Goal: a volume per atom of 11.87 Å³ for SrRuO3 (I4/mcm), within 0.01 Å³, set by strain along [100] under uniaxial stress. All runs are PBEsol calculations in VASP. Runs are possible only at -2.4, -1.2, 0, +1.2 and +2.4 %.

Run 1 is at 0 %: 11.92 Å³.
Stretching a crystal usually gives it more volume. As the value is too high, −2.4 % is the next setting to try. It gives 11.81 Å³.
From a straight line through the last two points, the target lies near −1.1 %. At −1.2 %, the nearest setting, the result is 11.87 Å³.
With this result inside the tolerance, the search ends. It took three runs.